Target: a band gap of 0.639 eV for B2PN (R3m), within 0.020 eV, reached by adjusting the biaxial strain in the (0001) plane. Method: PW91, in FLEUR MaX-R8.1. The structures used here had been relaxed beforehand with a different method, PBE. The possible settings for a run are limited to 0, +1, +2 and +3 %, so the answer has to be found among these values.

At 0 %, the starting point, the calculation gives 0.370 eV.

At the outer end of the range, the first run fell short of the target. This leaves one direction open, and the protocol continues with +2 %. The value obtained there is 0.641 eV. With this the target of 0.639 eV is met within the tolerance, and the search is complete.